# The biaxial strain in the (010) plane at which GaInS3 (Cm) reaches a given band gap

The target is a band gap of 0.80 eV for GaInS3 (Cm), within 0.01 eV. The setting to vary is the biaxial strain in the (010) plane. Each run uses LDA in VASP. Runs are possible only at -0.75, 0, +0.75 and +1.5 %.

We begin at 0 % and get 0.92 eV. The result is too high. To find which way to go, the next run is at +0.75 %. It gives 0.86 eV. Draw a straight line through the last two results. It meets the target near +1.50 %. So the next run is at +1.5 %, which gives 0.80 eV. The result is close enough to 0.80 eV. The search ends after three runs.